Reaching a chosen electron affinity in ZnCl2 (R-3m) by adjusting number of layers

We want to find the number of layers at which ZnCl2 (R-3m) attains an electron affinity of 3.01 eV, to within 0.01 eV. This is done with a series of calculations using HSE06@PBE in GPAW 26.7.0. It should be kept in mind that the geometries come from a prior relaxation with rev-vdW-DF2. The calculations, however, can only be carried out at 1, 2, 3 and 4 layers, and at no other settings.

Starting at 4 layers, we obtain 3.13 eV.
With the first setting at the end of the range giving a value that is too high, there is only one direction left in which to look. The search therefore continues with 2 layers, which yields 3.01 eV.
The result is close enough to the target value of 3.01 eV to fall within the tolerance, and the search is complete after two runs.